**Searching films with (10-10) faces that contain cobalt for a chosen density of states near the Fermi level**

Among 16 films with (10-10) faces that contain cobalt, we search for one whose density of states near the Fermi level equals 1.040 states/eV per atom to within 0.040 states/eV per atom. Each candidate is calculated in turn with PBE in VASP 6.6.1. For each candidate, the table below lists the mean nearest-neighbour distance obtained in earlier calculations.

| candidate | crystal structure | film | mean nearest-neighbour distance (Å) |
|---|---|---|---|
| Co2Rh(10-10) | CdI2 type | 11.3 Å | 2.4500 |
| Al6Co2CuIr3(10-10) | P-3m1 | 7.3 Å | 2.4768 |
| CoNiAs2(10-10) | P-3m1 | 9.4 Å | 2.3493 |
| CoAg(10-10) | R-3m | 6.3 Å | 2.5244 |
| CoRh(10-10) | NiAs type | 4.6 Å | 2.4762 |
| CoAuAs2(10-10) | P-3m1 | 13.3 Å | 2.4389 |
| CoNi2Si6(10-10) | P-3m1 | 9.9 Å | 2.3000 |
| Co4Rh(10-10) | – | 11 Å, Rh at the surface | 2.4711 |
| CoPd(10-10) | R-3m | 3.9 Å | 2.4959 |
| Co(10-10) | P6_3/mmc | 8.6 Å | 2.4354 |
| CoPt(10-10) | R-3m | 4.7 Å | 2.4791 |
| Co4Ru(10-10) | – | 11 Å, Ru at the surface | 2.4767 |
| AlCo2Si2(10-10) | P-3m1 | 10.2 Å | 2.2804 |
| Al2Co(10-10) | P-3m1 | 7.1 Å | 2.5307 |
| Co2NiSi6(10-10) | P-3m1 | 9.8 Å | 2.2982 |
| CoRu(10-10) | P-3m1 | 6.9 Å | 2.4805 |

Within films with (10-10) faces that contain cobalt, earlier results link a larger mean nearest-neighbour distance to a higher density of states near the Fermi level in most cases, which offers a guide for the search. The first candidate is Co2NiSi6(10-10), and its density of states near the Fermi level comes out as 0.440 states/eV per atom. As the value is too low, the next candidate should have a larger mean nearest-neighbour distance. For Co(10-10), with 2.4354 Å, the calculation gives 1.024 states/eV per atom. Since this result falls within the tolerance, this is the crystal that was sought, found after two runs.